At what number of layers does SnO (P4/nmm) have a minimum direct gap of 1.804 eV, within 0.070 eV? This is determined by calculation, using rev-vdW-DF2 in Quantum ESPRESSO. Runs are limited to 1, 2, 3 and 5 layers, and no intermediate settings are available.

Starting at 2 layers, the value obtained is 2.216 eV. This is too high, and a single run does not show which way to go, so a second run was made at 1 layer. It gives 3.144 eV. The last step went the wrong way, so the next run was at 3 layers, on the other side. It gives 1.966 eV. Still short of the target, though moving towards it. At 5 layers, further on, the result is 1.782 eV. The value falls within tolerance, which concludes the search after four runs.